### Adjustment of biaxial strain in the (010) plane toward a set band gap for MgCd5S6 (Cm)

At which biaxial strain in the (010) plane does the band gap of MgCd5S6 (Cm) come to 1.880 eV, within 0.004 eV? This was answered with r2SCAN calculations in the unnamed code. Runs were possible only at -3.6, -2.4, -1.2 and 0 %.

The first run, at 0 %, gave 1.890 eV. The search opened at an extreme setting. The value there exceeded the target, so the next run moved inward to -2.4 %, which yielded 1.853 eV. A linear estimate from the last two runs put the target near -0.6 %. The run at -1.2 %, the closest setting available, gave 1.880 eV. This was close enough to 1.880 eV to end the search. In total it took three runs.